Calculations with PBE in CP2K determine the strain along a shortest lattice vector under uniaxial stress that brings the mean nearest-neighbour distance of MoSeS (single layer) to 2.456 Å within 0.001 Å. Only the settings 0, +1.2, +2.4 and +3.6 % are available for runs.

At 0 %: 2.463 Å.
With the value from the extreme setting too high, the search moves inward to +1.2 %, which gives 2.459 Å.
By a straight line through the last two runs, the target lies at about +2.1 %. Run at +2.4 %, the nearest available: 2.456 Å.
That matches 2.456 Å within tolerance, and the search stops here, after three runs.